Goal: an elastic constant C12 of 44.98 GPa, within 3.00 GPa. Candidates: 13 crystals of space group Fd-3m. Method: MACE-MPA-0 in MACE 0.3.16, one candidate per run.

Each candidate has a known mean nearest-neighbour distance from earlier calculations. See the table.

```
candidate  mean nearest-neighbour distance (Å)
CsAlS2                                    2.73
Al3Te4                                    2.73
Sn3N4                                     2.13
KFe2S6                                    2.37
Ta2Hg2O7                                  2.08
NaTe2O6                                   2.13
RbOs2Se6                                  2.61
AuO2                                      2.13
Ga2Ge2O7                                  1.93
Ta2Zn2O7                                  2.04
Sn2Sb2O7                                  2.14
Ta2Cd2O7                                  2.07
Cd2Sb2O7                                  2.07
```

For crystals of space group Fd-3m, those with a larger mean nearest-neighbour distance mostly have a lower elastic constant C12. This guides the choice. The first candidate is RbOs2Se6. Its elastic constant C12 comes out as 27.25 GPa. The value is too low. A smaller mean nearest-neighbour distance should help, so we try KFe2S6 (2.37 Å). It gives 45.94 GPa. This is the crystal we were looking for.